# Finding the biaxial strain in the (100) plane that gives CsO (Immm) its target maximum zone-centre phonon frequency without LO shift

We want the biaxial strain in the (100) plane at which the maximum zone-centre phonon frequency without LO shift of CsO (Immm) comes to 830 cm⁻¹, give or take 1 cm⁻¹. Calculations with PBEsol in VASP should tell us. The settings available for runs are -1, 0, +1 and +2 %, and only those.

First up is 0 %, giving 837 cm⁻¹. Too high so far. One run is not enough to know which way to go, so a second one at −1 % follows, giving 842 cm⁻¹.

The straight line through the two most recent runs hits the target around +1.4 %. At +1 %, the nearest available setting, we get 833 cm⁻¹. From the last two runs, a linear estimate lands at about +1.7 %. The closest setting we can use is +2 %. Result: 830 cm⁻¹. The search ends here after four runs: +2 % gives 830 cm⁻¹, within tolerance of the target of 830 cm⁻¹.